The goal is a minimum direct gap of 8.459 eV for K2SiF6 (Fm-3m), within 0.009 eV. We look for the biaxial strain in the (001) plane that gives it. The runs use r2SCAN in GPAW. The catch is that runs exist for 0, +0.75, +1.5 and +2.25 % and for nothing in between.

Start with 0 %. The value comes out at 8.639 eV.

With the extreme setting yielding an excessive value in the first run, the remaining candidates all lie on a single side. The subsequent calculation at +0.75 % returns 8.576 eV.

A linear estimate from the last two points puts the target near +2.14 %. We run at +2.25 %, the closest available setting. That gives 8.462 eV.

That result falls inside the tolerance. The search ends here, with three runs in total.